Search over strain along [001] under uniaxial stress for a target density of CdSe (rock salt)

The target was a density of 6.87 g/cm³, within 0.01 g/cm³, for CdSe (rock salt), to be reached by choosing the strain along [001] under uniaxial stress. The calculations were done with r2SCAN in VASP 6.6.1. No runs were possible at settings other than -1.5, -0.75, 0, +0.75 and +1.5 %.

At 0 %, the first result was 6.90 g/cm³. At this point the result was too high. It is known that stretching a crystal usually lowers its density, so the search moved to +0.75 %. This gave 6.87 g/cm³. Since this lay within the tolerance, the search was complete.